**Searching among crystals that contain antimony for a given bulk modulus**

The search concerns 8 crystals that contain antimony, and the goal is a bulk modulus of 80.5 GPa, within 2.0 GPa. With PET-OMat-S in UPET, the candidates are calculated one at a time. The table that follows lists the mean nearest-neighbour distance of each candidate, taken from earlier calculations.

\begin{tabular}{lrr}
\hline
candidate & structure & mean nearest-neighbour distance (Å) \\
\hline
LaPdSb2 & P4/nmm & 2.998 \\
FeCuSbAs & P3m1 & 2.474 \\
AlGaInSbAs2 & Pmm2 & 2.576 \\
Li3Sb & P6\_3/mmc & 2.708 \\
Al4SbAsP2 & Cm & 2.433 \\
In2Au2SbAs2P & Pmm2 & 2.521 \\
BaTi2Sb2S & P4/mmm & 2.710 \\
TaSbO5 & Cmcm & 1.909 \\
\hline
\end{tabular}

Earlier results for crystals that contain antimony show that those with a larger mean nearest-neighbour distance mostly have a lower bulk modulus. This trend guides the choice of candidates.

The first candidate is Li3Sb, whose bulk modulus comes out at 28.0 GPa.

This is too low, so a crystal with a smaller mean nearest-neighbour distance comes next: TaSbO5, with 1.909 Å. It gives 102.1 GPa.

Being too high, the value points to a larger mean nearest-neighbour distance. Accordingly, Al4SbAsP2 (2.433 Å) is calculated next, giving 67.6 GPa.

No further candidate remains whose mean nearest-neighbour distance lies between 1.909 Å and 2.433 Å, the range in which the results so far and the rule of the search locate a crystal with 80.5 GPa. The best approach to it was made by Al4SbAsP2, at 67.6 GPa, and the search is concluded.